Finding the share of Si replaced by Ga that gives ZrNi2Si2 (I4/mmm) a chosen lattice parameter c

We want to find the share of Si replaced by Ga at which ZrNi2Si2 (I4/mmm) has a lattice parameter c of 9.637 Å, with a tolerance of 0.004 Å. To do this, we run r2SCAN calculations in the unnamed plane-wave code at several settings. The calculations can only be run at the following settings: 0, 5.56, 10 and 25 %.

A first run at 25 % returns 9.718 Å. With the starting setting at one extreme and its result too high, the remaining options all lay in one direction. Following that direction, 10 % was run next and gave 9.670 Å. Since the last step helped but did not reach the target, we take 0 %, further along, and get 9.639 Å. This meets the target within the tolerance, and the search stops here. All together, three runs were made.